Here the question is at what biaxial strain in the (001) plane the density of GaBP2 (P-4m2) comes to 3.87 g/cm³ within 0.01 g/cm³, and it is answered by PBEsol calculations run in Quantum ESPRESSO 7.5. At -3, -2, -1 and 0 %, and at no other setting, runs could be performed.

A value of 3.82 g/cm³ is obtained in the first run, at 0 %. Given that stretching a crystal usually lowers its density, and that the value so far is too low, the next setting is −1 %. It gives 3.87 g/cm³. That is close enough to 3.87 g/cm³, and the search concludes after two runs.